Using Stillinger-Weber in LAMMPS, we calculate the density of 11 crystals of space group P-43m that contain selenium one after the other until one reaches 8.21 g/cm³ within 0.10 g/cm³.

Before any calculation, we have the mean atomic mass of every candidate, as follows.

```
candidate,mean atomic mass (u)
Hg4Se3S,133.9
Hg4SeS3,122.2
Hg4TeSe3,145.9
Zn4SeS3,54.6
Zn3HgSe4,89.1
ZnCd3Se4,89.8
Cd4Se3S,89.8
ZnHg3Se4,122.9
Zn4Se3S,66.3
Zn3CdSe4,78.1
Zn4TeSe3,78.3
```

The choice of candidates draws on earlier results for crystals of space group P-43m that contain selenium: within this group, a higher density mostly accompanies a higher mean atomic mass.

A first calculation, for Zn3HgSe4, returns 6.17 g/cm³. This result is too low, so we turn to a crystal with a higher mean atomic mass: Hg4Se3S, whose mean atomic mass is 133.9 u. It gives 8.13 g/cm³. Here the result agrees with the target of 8.21 g/cm³, which identifies this crystal as the one sought.